Calculations with r2SCAN in GPAW determine the biaxial strain in the (100) plane at which the strain normal to the plane of W2MoSi6 (C222) comes to 0.61 %, within 0.08 %. Settings other than -1.6, -0.8, +0.8 and +1.6 % are not available.

Starting at +1.6 % gives -0.74 %. With the value too low and given that a crystal that is stretched in a plane usually gets thinner across it, the next run uses -0.8 %. It gives 0.39 %.

A linear estimate from the last two runs puts the target near -1.27 %. The closest setting available is -1.6 %, which gives 0.79 %. No setting meets the tolerance. The target 0.61 % lies between the results for -1.6 % and -0.8 %, but neither is close enough. The nearest is -1.6 %, with 0.79 %. Linear interpolation reaches the target at about -1.24 %.